Which of the 14 crystals that contain tellurium reaches a density of 3.0 g/cm³, within 0.1 g/cm³? To answer this, MS2 calculations in GPAW are run for one candidate at a time.

The following table gives the mean atomic mass of each candidate, which is already known.

\begin{tabular}{lrr}
\hline
candidate & structure & mean atomic mass (u) \\
\hline
SnPbTeSe & P4/mmm & 133 \\
Hg2TeSe & R3m & 152 \\
PbTe & rock salt & 167 \\
Zn4TeSeS2 & Cm & 67 \\
Mn2TeSe & P4/mmm & 79 \\
Pb3Te2Se & P-3m1 & 159 \\
PdTe & rock salt & 117 \\
Hg4TeSeS2 & Cm & 134 \\
ZnTe & rock salt & 96 \\
Pb2TeSe & R-3m & 155 \\
Na2Te & antifluorite & 58 \\
HgTe & zinc blende & 164 \\
Cd4TeSeS2 & Cm & 90 \\
Sn2Pb2TeSe2S & P4/mmm & 121 \\
\hline
\end{tabular}

In earlier results for crystals that contain tellurium, the density is mostly higher where the mean atomic mass is higher. This is used to choose the next candidate.

The search opens with Cd4TeSeS2, which gives 5.3 g/cm³. This is too high, so a crystal with a lower mean atomic mass is next: Na2Te, with 58 u. It gives 3.0 g/cm³. With this result, the crystal sought has been found.